FeCo3Ni3Pd (P-4m2): finding the strain along [001] under uniaxial stress that gives a chosen uniaxial stress

For FeCo3Ni3Pd (P-4m2), the uniaxial stress depends on the strain along [001] under uniaxial stress. Runs with SevenNet-0 in SevenNet are used to find where it equals -1.9 GPa, within 0.2 GPa. The settings open to calculation are -2.4, -1.2, +1.2 and +2.4 %.

Starting at +1.2 %, we obtain 1.1 GPa.

The current value is too high. Since more stretching needs more tensile stress, the setting should move accordingly. The next run uses -1.2 %. Its value is -1.0 GPa.

By a linear estimate, the target lies at about -2.2 %. The closest setting we can use is -2.4 %, which gives -1.8 GPa.

This meets the target of -1.9 GPa within the tolerance. The search stops after three runs.